# Finding the biaxial strain in the (0001) plane that gives MoS2 (R3m) the minimum direct gap we want

At which biaxial strain in the (0001) plane does MoS2 (R3m) reach a minimum direct gap of 1.928 eV, within 0.010 eV? I worked this out with PBEsol calculations in CP2K. For the geometries, I used structures relaxed with PBE+D3(BJ). The setup allows runs at -1, -0.5, 0, +0.5 and +1 %, but not at any other setting.

The run at 0 % came first, with 1.808 eV. Too low, but with only one run I couldn't tell which way to move. A second run at -0.5 % gave 1.869 eV. A straight line through the last two runs reaches the target at about -0.98 %. The nearest setting available is -1 %, which gave 1.932 eV. This lands close enough to the target of 1.928 eV, and the search ended after three runs.